## Films with (010) faces screened for minimum direct gap

We look for a minimum direct gap of 2.4 eV, within 0.1 eV, among 8 films with (010) faces. Each candidate gets its own PBEsol calculation in VASP.

The mean nearest-neighbour distance of every candidate has been calculated before. These values appear in the table.

| candidate | crystal structure | film | mean nearest-neighbour distance (Å) |
|---|---|---|---|
| Li2ScBiS4(010) | C2/m | 3.8 Å | 2.40 |
| Ga3SbAs2(010) | Imm2 | 12.3 Å | 2.48 |
| AlGa2As2P(010) | Imm2 | 11.9 Å | 2.38 |
| Al3Ga3Sb2As3P(010) | Cm | 18.4 Å | 2.45 |
| HfGeO4(010) | P2_1/m | 7.8 Å | 1.81 |
| CaCd2C3N6(010) | C2/m | 5.3 Å | 1.48 |
| HfTiO4(010) | P2_1/m | 7.7 Å | 1.85 |
| Ga6As5P(010) | Cm | 11.9 Å | 2.40 |

Among films with (010) faces, those with a larger mean nearest-neighbour distance mostly have a smaller minimum direct gap. We use this trend to choose the next candidate. The search begins with Ga3SbAs2(010). The result is 0.7 eV. This is too low. The next candidate should have a smaller mean nearest-neighbour distance. HfTiO4(010), at 1.85 Å, gives 3.9 eV. Above target. We move to a larger mean nearest-neighbour distance and calculate AlGa2As2P(010), at 2.38 Å. This gives 1.4 eV. The range from 1.85 Å to 2.38 Å is where the wanted mean nearest-neighbour distance should lie. That range follows from the results so far and the rule that guided the search. It contains no untried candidate. The closest result was 1.4 eV, for AlGa2As2P(010). The search ends here without a match.